For Ba3ZrTi2O9 (Cmmm), which strain along [100] under uniaxial stress gives a uniaxial stress of -4.18 GPa within 0.40 GPa? Calculations with PBE in VASP decide. Restriction: the setting is limited to -1.6, -0.8, +0.8 and +1.6 %.

At +1.6 %, the first run gives 3.90 GPa. Result so far: too high. Known relation: more stretching needs more tensile stress. Next setting accordingly: -0.8 %. Value: -2.05 GPa. By a straight line through the last two points, the target lies at about -1.66 %. Next run at -1.6 %, the nearest possible setting, gives -4.18 GPa. That meets the target of -4.18 GPa within the tolerance, so no further run is needed.

The runs, in order of execution:

| strain (%) | uniaxial stress (GPa) |
|---|---|
| 1.6 | 3.90 |
| -0.8 | -2.05 |
| -1.6 | -4.18 |